# The biaxial strain in its plane at which Hf2TiS6 (single layer) attains a specified ionisation energy

At which biaxial strain in its plane does the ionisation energy of Hf2TiS6 (single layer) reach 6.188 eV, within 0.007 eV? This is determined here through PBEsol calculations in GPAW. Results can be obtained at -0.5, 0, +0.5 and +1 %. Intermediate or additional settings are not available.

The first run, at 0 %, gives 6.100 eV.

A second run is needed to find the direction, the first value being too low. It is made at -0.5 % and gives 6.053 eV.

The straight line through the previous two results meets the target at about +0.94 %. Taking the nearest available setting, +1 %, the value obtained is 6.189 eV.

With this result inside the tolerance, the search stops.